We search 12 crystals that contain aluminium for one whose mean nearest-neighbour distance equals 2.185 Å within 0.030 Å. Each candidate requires a calculation with PET-OMat-S+D3(BJ), carried out in UPET. Each candidate's mean atomic mass is available beforehand and is shown in the table.

```
candidate,mean atomic mass (u)
AlGa3O6 (Cm),33.21
AlGaInN3 (C2/m),42.26
AlB5P3N3 (C2),18.00
Al3AsP2 (Pmm2),36.30
AlIn4Sb3As2 (Cm),100.14
Li3AlGa2S6 (C2),31.63
AlIn2N3 (P-3m1),49.77
LuYAl2O6 (P-3m1),41.38
Al2B2AsPN2 (P-6m2),26.19
AlAsSe2S2 (P-4),53.99
AlBN2 (P3m1),16.45
AlGaIn2Se6 (Cm),80.02
```

Earlier results for crystals that contain aluminium show that those with a higher mean atomic mass mostly have a larger mean nearest-neighbour distance. This guides the choice of the next candidate.

1. The first candidate is AlGaIn2Se6, and its mean nearest-neighbour distance comes out as 2.501 Å.
2. This is too high, so a crystal with a lower mean atomic mass is chosen next: AlIn2N3, with a mean atomic mass of 49.77 u. It gives 2.204 Å.

The result falls within the tolerance, and the search among the crystals stops here after two runs.